For C (diamond), the biaxial strain in the (111) plane is sought at which an in-plane stress of -12.4 GPa is obtained, with a tolerance of 1.0 GPa. All runs were carried out with PBE in CP2K. Runs can be carried out at -1, -0.5, +0.5 and +1 % and at no other settings.

The search is started at +0.5 %, which yields 6.0 GPa. Because more stretching needs more tensile stress, and the current value is too high, the search was moved to -0.5 %. There, -6.3 GPa was obtained. A linear estimate from the last two runs places the target at about -1.00 %. The calculation is therefore performed at -1 %, the closest available setting, and yields -12.9 GPa. At -1 %, the value of -12.9 GPa meets the target of -12.4 GPa, after three runs in total.